To find the thickness of a film with (11-20) faces at which the ionisation energy of AlGa2As3 (P3m1) comes to 5.64 eV within 0.02 eV, we ran r2SCAN calculations in GPAW. Runs were only possible at 4, 6, 8 and 10 Å.

Starting at 6 Å, we obtained 5.42 eV. Too low. With only one point the direction was unclear, so we ran a second calculation at 10 Å, which gave 5.35 eV. Wrong direction. We switched to the other side with a run at 4 Å, which gave 5.65 eV. With that, the target was met and the search was closed.